The task is to find the pressure that puts the lattice parameter a of ScS (rock salt) at 5.087 Å, with a tolerance of 0.007 Å. We calculate with PBEsol, using Quantum ESPRESSO 7.5. The available settings are 0, 2.5, 5 and 7.5 GPa. There are no runs at any other setting.

The first run is at 0 GPa and gives 5.145 Å. The value so far is too high. Since pressure usually shortens the lattice parameters, the next setting to try is 5 GPa, on the side that this points to. It gives 5.074 Å.

The target lies between the results at 0 GPa and 5 GPa, so next is 2.5 GPa, between the two. It gives 5.108 Å. So the target of 5.087 Å is bracketed by the neighbours 2.5 GPa and 5 GPa, yet both fall outside the tolerance. That ends the search with no setting found. 5 GPa is closest, giving 5.074 Å. On a straight line between the two, the target would sit at about 4.0 GPa.